### Finding the share of Te replaced by Se at which Mg3ZnTe4 (Cmmm) reaches a target volume per atom

Calculations with PET-OMAD-S in UPET are used to find the share of Te replaced by Se at which the volume per atom of Mg3ZnTe4 (Cmmm) equals 21.083 Å³ within 0.300 Å³. Runs are restricted to 0, 12.5, 50, 75 and 100 %, and the search is confined to these settings.

The search begins at 50 %, with a result of 22.592 Å³. The value is too high. One run gives no direction, so the next run is at 75 %, giving 21.272 Å³. That result is within the tolerance, and the search stops after two runs.